This brief searches 9 crystals of space group I4/mmm for a refractive index of 2.85 within 0.05. Candidates are calculated one by one with PBE in VASP.

Below is the minimum direct gap of each candidate, taken from earlier calculations.

| candidate | minimum direct gap (eV) |
|---|---|
| CsRb3H2Br2 | 3.00 |
| Cs2InAuBr6 | 1.44 |
| CsRb3Br2F2 | 4.14 |
| Ba2HfO4 | 3.64 |
| CsRb3I2Br2 | 3.83 |
| Ca4P2O | 1.49 |
| Ba2ZrO4 | 3.24 |
| Ca4As2O | 1.43 |
| Ba2TiO4 | 1.96 |

Earlier results suggest that, within crystals of space group I4/mmm, the refractive index is mostly lower where the minimum direct gap is larger. This informs the next choice.

A first calculation, for Cs2InAuBr6, gives 2.13.

The result falls short, so a smaller minimum direct gap is tried: Ca4As2O, at 1.43 eV, gives 2.87.

This crystal is the one sought, and the search ends.